We screen 16 single layers for an ionisation energy of 7.1 eV, allowing 0.1 eV, with sequential PBE calculations in GPAW. For each candidate, the band gap is known from earlier calculations, as the following table shows.

```
candidate    band gap (eV)
SiGeAsP              1.623
MgCd3I8              2.422
BaCaBi2S4F2          0.870
HgI2                 1.517
TeO2                 2.787
PbBrCl               2.861
Al6Se5S              2.007
Sn2TeSe              0.761
Mg2SnTeSe6           1.048
Zr3HfS8              1.177
Zn2SnBr6             2.762
Hg2SnBr6             1.665
CdSiCl6              3.732
BiSbI6               2.317
BiSb5Se9             0.503
Cd2SnBr6             2.612
```

Earlier results for single layers show that those with a larger band gap mostly have a higher ionisation energy, and this guides the choice of candidates. For BaCaBi2S4F2, the first candidate, the calculation gives 5.3 eV. To bring the value up, we move to PbBrCl, which has a larger band gap (2.861 eV). Its result is 7.1 eV. This crystal fulfils the criterion, which concludes the search.